Here we search 10 crystals that contain niobium for one with a minimum direct gap of 2.19 eV, with a tolerance of 0.07 eV. Each step is an LDA calculation in VASP 6.6.1 for a single candidate. Before these calculations, the crystal structures had been relaxed with a different method, PBE+D3(BJ). We already have the mean atomic mass for all the candidates, as listed here.

| candidate | structure | mean atomic mass (u) |
|---|---|---|
| NbBiBr8 | C2/m | 94.1 |
| Li2NbPS6 | R3 | 33.0 |
| NbCl5 | P2_1/c | 45.0 |
| NbS2Cl2 | C2/m | 45.6 |
| Nb2Mo2O11 | R-3m | 36.9 |
| NbSe2Br2 | P-1 | 82.1 |
| NbReWS6 | Cm | 72.8 |
| NbReSe2S2 | Cm | 83.5 |
| NbBiI8 | C2/m | 131.7 |
| NaNbCl6 | P2_1/c | 41.1 |

Earlier results for crystals that contain niobium show that those with a higher mean atomic mass mostly have a smaller minimum direct gap. We can use this to guide our choice. Starting with NbBiBr8, we get a minimum direct gap of 0.41 eV. The result is below the target. Following the rule of thumb, we move to a lower mean atomic mass and choose Nb2Mo2O11 (36.9 u), which gives 2.14 eV. This crystal matches the target closely enough, and the search is complete.